**Finding the pressure that gives SrScCu10 (P6/mmm) the wanted volume per atom**

The goal is a volume per atom of 14.53 Å³ for SrScCu10 (P6/mmm), with a tolerance of 0.09 Å³, and the setting we vary is the pressure. Each run is a PBE calculation in SIESTA 5.4.2. Runs exist for 0, 4, 8 and 16 GPa. Those are the only settings we can pick from.

We start at 0 GPa and get 15.12 Å³.

The current value is too high. It is known that pressure lowers the volume per atom. Following that, the next setting is 8 GPa, with a result of 14.10 Å³.

A linear estimate from the last two points puts the target near 4.6 GPa. So we go to 4 GPa, the closest available setting, and get 14.58 Å³.

So the result falls within the tolerance, and the search is finished after three runs.